The question was at which biaxial strain in the (001) plane the minimum direct gap of SnPb3O4 (I4mm) reached 1.754 eV, within 0.020 eV. It was answered with rev-vdW-DF2 calculations in VASP. Runs were available for -2.4, -1.2, 0, +1.2 and +2.4 %, and only for these.

The run at +2.4 % came first and yielded 1.619 eV. The first run used a setting at one end of the range and gave a value that was too low. The search therefore moved to the only side left and tried +1.2 %, which gave 1.756 eV. The search ended here, since the result was within the tolerance. Interpolated between the runs, exactly 1.754 eV would have been reached at about +1.22 %.